A series of PBE calculations with VASP 6.6.1 was used to identify the biaxial strain in the (0001) plane at which the volume per atom of MgCdTeS (P3m1) comes to 30.51 Å³, within 0.05 Å³. Calculations are available only at the following settings: 0, +1, +2 and +3 %.

The first setting, +3 %, gives a value of 30.85 Å³. It is known that stretching a crystal usually gives it more volume. As the value so far was too high, the search moved to +2 %, where the result was 30.51 Å³. This lies within the tolerance of the target value, and the search therefore stops here.